Screening of crystals of space group R3m that contain iodine by elastic constant C33

Among 12 crystals of space group R3m that contain iodine, the one with an elastic constant C33 of 63 GPa, within 3 GPa, is sought. The elastic constant C33 is calculated with PET-OMat-S in UPET 0.3.1 for one candidate at a time. Values of mean nearest-neighbour distance from earlier calculations are given for each candidate in the following table.

```
candidate  mean nearest-neighbour distance (Å)
NiAgAsI                                 2.5940
TlGeI3                                  2.9101
Mg2AsI                                  2.6332
CrCuAsI                                 2.4499
ZnCdIN                                  2.4753
NaBiPI                                  2.9565
NaTiIN                                  2.4662
BaZrPI                                  2.8746
MgZnIN                                  2.4126
Li2IBr                                  2.6048
SrZrPI                                  2.8356
CaZnIN                                  2.5306
```

In earlier results for crystals of space group R3m that contain iodine, the elastic constant C33 is mostly lower when the mean nearest-neighbour distance is larger. The selection of candidates is based on this.

The calculation of NaBiPI is carried out first and gives 43 GPa.

The last result falls short of the target. A candidate with a smaller mean nearest-neighbour distance is therefore calculated: BaZrPI (2.8746 Å), which yields 62 GPa.

This is within the tolerance around the target of 63 GPa, so this crystal is the one sought. The search is ended after two runs.